Sought is the biaxial strain in the (110) plane at which GaAl3N4 (P-4m2) has a maximum zone-centre phonon frequency without LO shift of 839 cm⁻¹, within 1 cm⁻¹. Calculations with r2SCAN in VASP are used. The settings available for runs are limited to -3.6, -2.4, -1.2 and 0 %.

Starting at -3.6 %, the result is 859 cm⁻¹. The opening run at the outermost setting gave too high a value. The search was accordingly continued on the only side left, with -1.2 %, for which 845 cm⁻¹ was obtained.

A linear estimate from the last two runs puts the target near -0.2 %. At 0 %, the closest setting available, 839 cm⁻¹ is obtained. This is within the tolerance, and the search ends.